Matching a target elastic constant C11 among crystals of space group P-43m

Calculations with PBEsol in GPAW were made for one candidate after another, to find among 13 crystals of space group P-43m one with an elastic constant C11 of 44.1 GPa within 10.0 GPa. Earlier calculations had already given the formation energy of every candidate. These values were as follows.

```json
[
  {"candidate": "Li3GaPbTe4", "formation energy (eV/atom)": -0.47},
  {"candidate": "SiGe7", "formation energy (eV/atom)": 0.01},
  {"candidate": "Al4SbAs3", "formation energy (eV/atom)": -0.33},
  {"candidate": "Tl4SnS4", "formation energy (eV/atom)": -0.29},
  {"candidate": "TaSi3Ge4", "formation energy (eV/atom)": 0.43},
  {"candidate": "Si5C3", "formation energy (eV/atom)": 0.17},
  {"candidate": "Ge3C5", "formation energy (eV/atom)": 0.68},
  {"candidate": "Cu4SO", "formation energy (eV/atom)": -0.20},
  {"candidate": "In4Sb3P", "formation energy (eV/atom)": -0.09},
  {"candidate": "Si5Sn3", "formation energy (eV/atom)": 0.13},
  {"candidate": "Li3NbTe4", "formation energy (eV/atom)": -0.59},
  {"candidate": "Li3NbS4", "formation energy (eV/atom)": -1.13},
  {"candidate": "Al4Sb3As", "formation energy (eV/atom)": -0.18}
]
```

The choice of candidates followed earlier results for crystals of space group P-43m, in which a higher formation energy mostly came with a higher elastic constant C11.

1. The first candidate was Si5Sn3, with an elastic constant C11 of 109.6 GPa.
2. A result that high called for a lower formation energy. The next candidate, Al4Sb3As, with a formation energy of -0.18 eV/atom, gave 86.4 GPa.
3. From the last two results, a straight line gave a formation energy of roughly -0.75 eV/atom for the target. Li3NbTe4, with -0.59 eV/atom, was nearest among those left and gave 20.3 GPa.
4. The linear estimate from the last two results pointed to a formation energy of about -0.44 eV/atom, and Li3GaPbTe4, whose formation energy was -0.47 eV/atom, came closest of the remaining crystals. It gave 43.8 GPa.

This crystal was the one sought, and no further candidates were examined.